**Which biaxial strain in the (100) plane gives SiGe2C (P-4m2) the mean nearest-neighbour distance we want?**

At which biaxial strain in the (100) plane does the mean nearest-neighbour distance of SiGe2C (P-4m2) reach 2.143 Å, within 0.003 Å? I answer this with r2SCAN calculations in GPAW 26.7.0. I can only run the calculations at -2, -1, 0, +1 and +2 %, so the answer must be picked from these settings.

I start at +2 % and get 2.167 Å. The current result is too high. I use the fact that stretching a crystal usually moves its atoms apart to choose the side, and run 0 %. The result is 2.151 Å.

According to a linear estimate from the last two runs, about −1.0 % should hit the target. The nearest available choice is −1 %. It yields 2.138 Å. The target of 2.143 Å falls between the results of the neighbouring settings −1 % and 0 %, and neither lies within the tolerance. So I end without a match and note −1 % as the closest, with 2.138 Å. Drawing a straight line between the two results, I estimate about −0.6 %.